Screening crystals of space group P3m1 for a chosen minimum optical phonon frequency

Among 9 crystals of space group P3m1, we are looking for one with a minimum optical phonon frequency of 31 cm⁻¹, within 2 cm⁻¹. We compute the minimum optical phonon frequency for one crystal after another, using PET-OMat-S in UPET.

Earlier calculations give us the bulk modulus of every candidate, as listed here:

| candidate | bulk modulus (GPa) |
|---|---|
| Mn5Co9 | 70.8 |
| Sr2SbCl | 22.8 |
| Mg2HgTe2S | 38.5 |
| NiPtRh2 | 226.7 |
| In2CS | 62.3 |
| Mg2Cd2TeS3 | 46.3 |
| Si4Ge5Pb2C | 52.7 |
| Al5Ga5C6N2 | 144.9 |
| Ni2PtIrSi2 | 166.5 |

We can use a trend from earlier results: among crystals of space group P3m1, the bulk modulus and the minimum optical phonon frequency mostly rise together. So when the minimum optical phonon frequency should be higher, we pick a candidate whose bulk modulus is higher.

1. Our first choice is Mg2HgTe2S, and we get 28 cm⁻¹.
2. With the value below the target, Mg2Cd2TeS3 is tried next for its higher bulk modulus of 46.3 GPa. The result is 31 cm⁻¹.

This is the crystal we were looking for, so the search ends here.